## Search for a target band gap among crystals of 5 elements

We sought the crystal among 11 crystals of 5 elements whose band gap is 4.1 eV, within 0.2 eV. The band gap was calculated for one candidate at a time with r2SCAN in the unnamed plane-wave code.

The following table reports, for each candidate, the formation energy obtained in earlier calculations.

```
candidate       structure  formation energy (eV/atom)
Zn3Cd8HgSe10S2         P1                     -0.7403
NbAlSiGeO8          I-4m2                     -2.5664
Y2Bi3SbBr2O8         I4mm                     -2.2021
Mg2GeSnAs3P            P1                     -0.3902
Mg2ZnCd2HgTe6          C2                     -0.6611
BaSr2MgSi2O8        P-3m1                     -3.2686
Sr2Fe2Se2OF2       I4/mmm                     -2.3155
Zr2Hf2TaNbN6         Amm2                     -1.6384
ZnCd2Hg3Te3S3          Cm                     -0.4015
Al4Si2GeSnO14          Cm                     -2.7527
AlIn6BP6N2           Imm2                     -0.2282
```

Among crystals of 5 elements, a higher formation energy mostly goes with a smaller band gap, according to earlier results. We use this to guide the search.

We started with ZnCd2Hg3Te3S3, which gave 0.0 eV. The last result fell short of the target. We therefore moved to a lower formation energy and calculated Al4Si2GeSnO14 (-2.7527 eV/atom), obtaining 4.0 eV. It is therefore the crystal that was looked for. The search required two runs.